AlAgS2 (P3m1): the share of Al replaced by Ga that gives a longitudinal speed of sound of 5.119 km/s within 0.040 km/s is sought. Each run uses PBEsol in VASP. We can compute at 0, 33.3, 66.7 and 100 %, and at no setting in between.

First run at 66.7 % gives 4.869 km/s.

The value falls short of the target. A probe at 100 % returns 4.666 km/s.

A straight line through the last two runs reaches the target near 26 %. Nearest available setting 33.3 % gives 5.111 km/s.

Close enough to the target of 5.119 km/s. Search finished.